Tuning the Young's modulus of LiNbO3 (R3c) through the pressure

Using PBEsol in VASP, we seek the pressure for which the Young's modulus of LiNbO3 (R3c) comes to 169.8 GPa, allowing a tolerance of 2.0 GPa. Only the settings 0, 4, 8 and 16 GPa were available for the calculations, and any answer must be drawn from them.

The search opens with a run at 16 GPa, which gives 214.7 GPa.

With the first run at a limit of the range and its value too high, the search could move in one direction only. It turned next to 4 GPa, and the result was 187.1 GPa.

From the last two runs, a linear estimate puts the target at roughly -3.5 GPa. At 0 GPa, the closest setting available, the result is 169.0 GPa.

This meets the target of 169.8 GPa within the tolerance, and the search stops.